## Searching point defects in crystals that contain hafnium for a chosen change in volume per atom

Target: a change in volume per atom of -0.663 %, within 0.100 %. The candidates are 11 point defects in crystals that contain hafnium. We run rVV10 calculations in the unnamed code, one crystal after another.

We already have distances to the site's neighbours for all candidates from earlier calculations. They are listed below.

| candidate | crystal structure | defect | mean distance to neighbours (Å) |
|---|---|---|---|
| ZrHf3S8 | P-3m1 | Ta-doped, cell of 36 atoms | 2.515 |
| Hf2TaSnS8 | P3m1 | La-doped, cell of 48 atoms | 2.775 |
| HfSnSeS3 | P3m1 | As-doped, cell of 24 atoms | 2.766 |
| HfWTe2S2 | P3m1 | Sb-doped, cell of 24 atoms | 2.836 |
| HfS3 | P2_1/m | Nb-doped, cell of 48 atoms | 2.603 |
| Zr2Hf3SeS9 | Cm | As-doped, cell of 30 atoms | 2.696 |
| Hf5Te3Se7 | P3m1 | Sn-doped, cell of 45 atoms | 2.958 |
| ZrHf2Se4S2 | Cm | Br-doped, cell of 27 atoms | 2.861 |
| HfTiSe2S2 | P3m1 | Te-doped, cell of 24 atoms | 2.888 |
| Zr2Hf3Se7S3 | P3m1 | Cl-doped, cell of 45 atoms | 2.755 |
| Hf3Te4S2 | P3m1 | As-doped, cell of 36 atoms | 2.649 |

In earlier results for point defects in crystals that contain hafnium, candidates whose distance to the site's neighbours is larger mostly have a change in volume per atom that is larger. We rely on this when choosing.

1. First up is Br-doped ZrHf2Se4S2, with a change in volume per atom of 0.680 %.
2. The result is above the target. The next candidate should have a smaller distance to the site's neighbours. We take As-doped Zr2Hf3SeS9, whose distance to the site's neighbours is 2.696 Å, and get -0.240 %.
3. A linear estimate from the last two points suggests a distance to the site's neighbours near 2.620 Å. The closest remaining crystal is Nb-doped HfS3, at 2.603 Å. The result is -0.617 %.

The result is close enough to the target. So this crystal is the one we wanted.